The search covers 8 crystals of space group Cmmm, with the aim of finding a mean nearest-neighbour distance of 2.4400 Å (tolerance 0.0300 Å). Candidates were calculated one after another with PBEsol in GPAW. Known values of the mean atomic mass for the candidates are as follows.

| candidate | mean atomic mass (u) |
|---|---|
| Ba2SrTi3O9 | 43 |
| HfTiS2O2 | 54 |
| Hf3SiO8 | 58 |
| ZnCd3S4 | 66 |
| ZnCd3Se4 | 90 |
| ZnCd3Te4 | 114 |
| TlAsI4 | 131 |
| HfTaCo4Ge4 | 89 |

Within crystals of space group Cmmm, earlier results link a higher mean atomic mass to a larger mean nearest-neighbour distance in most cases. The candidates were chosen on this basis. The calculation for HfTiS2O2, taken first, yields 2.1620 Å. To raise the result, a candidate with a higher mean atomic mass was selected: HfTaCo4Ge4, with 89 u. It gives 2.3925 Å. From a straight line through the previous two results, the target corresponds to a mean atomic mass of about 96 u. ZnCd3Se4, at 90 u, is nearest among those left. Its result is 2.6480 Å. The search was stopped after three runs. According to the results so far and the rule used to select candidates, the sought crystal should have a mean atomic mass in the range 89 u to 90 u. No untried candidate lies in this range, and the closest value obtained was 2.3925 Å, for HfTaCo4Ge4.